### Adjustment of the density of states near the Fermi level of FeSi (CsCl type) by variation of the thickness of a film with (110) faces

The question is at which thickness of a film with (110) faces the density of states near the Fermi level of FeSi (CsCl type) reaches 0.67 states/eV per atom, within 0.02 states/eV per atom. It is answered by r2SCAN calculations in GPAW. Runs may be carried out at 5.8, 9.7, 13.5 and 17.4 Å, and at no other settings.

A first run at 17.4 Å gives 0.25 states/eV per atom.

Too low a value was returned by the first run, made at an extreme setting. This left settings on a single side, of which 9.7 Å was taken next. It gave 0.37 states/eV per atom.

The search is continued in the same direction, to 5.8 Å. This gives 0.67 states/eV per atom.

With this, the target of 0.67 states/eV per atom is met within the tolerance, and the search is ended.